We ask at which biaxial strain in the (001) plane the strain normal to the plane of CsKY2Cd2N4 (I-42m) reaches 0.3 %, within 0.1 %, and answer with PBEsol calculations in VASP 6.6.1. Runs are available at -1.6, -0.8, +0.8 and +1.6 % and at no other setting.

A first calculation at -1.6 % gives 0.6 %. The value so far is too high. Since a crystal that is stretched in a plane usually gets thinner across it, the search moves to +0.8 %, which gives -0.3 %. The last two runs define a straight line that hits the target at about -0.80 %. We calculate at the nearest available setting, -0.8 %, which gives 0.3 %. That meets the target of 0.3 % within the tolerance, and the search stops after three runs.